Adjusting thickness of a film with (10-10) faces to reach a target band gap in InN (wurtzite)

For InN (wurtzite), the thickness of a film with (10-10) faces is sought at which the band gap equals 0.299 eV to within 0.030 eV. The band gap is calculated with optB88-vdW using SIESTA. The geometries were not relaxed in these calculations but taken from an earlier relaxation with PBE. No settings other than 6.2, 9.3, 12.4 and 15.5 Å could be computed in this series.

A first calculation was made at 6.2 Å. It gave 0.753 eV. Because the first run was made at the extreme setting and its result was too high, the search can proceed in one direction only. The run at 12.4 Å followed and gave 0.289 eV. The result at 12.4 Å, 0.289 eV, falls within the tolerance. The target of 0.299 eV was thus met after two runs.